Among 9 point defects in crystals that contain antimony, we seek one whose change in volume per atom is -2.815 % within 0.100 %, calculating candidates one by one with r2SCAN in the unnamed code. For each candidate, the distance to the site's neighbours is known from earlier calculations and appears in the following table.

| candidate | crystal structure | defect | mean distance to neighbours (Å) |
|---|---|---|---|
| Na2BiSbO4 | C2 | Cl-doped, cell of 32 atoms | 2.703 |
| InSb | zinc blende | Co-doped, cell of 32 atoms | 2.579 |
| EuZn2Sb2 | P-3m1 | In-doped, −2% biaxial strain in the (0001) plane, cell of 30 atoms | 2.821 |
| AlSb | zinc blende | Ni-doped, cell of 54 atoms | 2.521 |
| ZnSnSb2 | I-42d | Ge-doped, cell of 40 atoms | 2.683 |
| Ga6Sb3As2P | Cm | Si-doped, cell of 24 atoms | 2.404 |
| CdSbO3 | R3 | Ga-doped, cell of 40 atoms | 2.099 |
| AlGaInSb3 | Cm | Ge-doped, cell of 36 atoms | 2.546 |
| GaInSb2 | R3m | Cd-doped, cell of 32 atoms | 2.764 |

For point defects in crystals that contain antimony, earlier results link a larger distance to the site's neighbours with a larger change in volume per atom in most cases, which indicates where to look next.

First, In-doped EuZn2Sb2 is calculated, giving a change in volume per atom of 0.604 %.

The next candidate, Ni-doped AlSb, has a smaller distance to the site's neighbours of 2.521 Å, chosen because the last result was too high. Its result is -0.756 %.

This is too high, so a crystal with a smaller distance to the site's neighbours is next: Si-doped Ga6Sb3As2P, with 2.404 Å. It gives -2.777 %.

With this result the crystal sought is found, and no further candidates are examined.